This search asks at which share of Br replaced by I Cs2LiSbBr6 (Amm2) reaches a formation energy of -1.116 eV/atom, within 0.008 eV/atom. VASP with PBE supplies the values. Only the settings 0, 16.7, 66.7, 83.3 and 100 % are available for a run, and the search stays within them.

The search begins at 16.7 %, which gives -1.320 eV/atom. Too low, and with only one run we cannot yet choose a direction. At 83.3 %, the second run yields -1.138 eV/atom.

The direction is right, the step too small. At 100 %, further along, we obtain -1.097 eV/atom. No available setting meets the target of -1.116 eV/atom. The neighbouring settings 83.3 % and 100 % bracket it, yet both miss the tolerance. Of the two, 100 % comes closest at -1.097 eV/atom, and a linear interpolation places the target near 92 %.